At which biaxial strain in the (0001) plane does the band gap of NaBeSb (P6_3/mmc) come to 0.74 eV, to within 0.01 eV? Calculations with PBEsol in Quantum ESPRESSO are used to find out. Calculations are available only at the following settings: -2.4, -1.6, -0.8 and 0 %.

A first calculation at -2.4 % yields 0.67 eV.

Starting from an end setting gave a result that is too low. The search therefore proceeds in the one direction left open, to -1.6 %, where the result is 0.74 eV. The result is within the tolerance, so no further runs are needed. Total: two runs.